This search looked for the strain along the line at right angles to a shortest lattice vector under uniaxial stress that gave InSe (single layer) a band gap of 1.471 eV, within 0.010 eV. The band gap was calculated with PBE, using FLEUR. Calculations could be done only for the settings -1.6, -0.8, 0, +0.8 and +1.6 %, and no values between or beyond these were available.

I started at 0 %, which gave 1.375 eV. The value was below the target. Since one run could not show the direction, a second run was made at +1.6 %, which gave 1.268 eV. A straight line through the last two runs reached the target at about -1.44 %. The nearest available setting was -1.6 %, which gave 1.464 eV. Since this lay within the tolerance, no further runs were needed, and three runs had been made in total.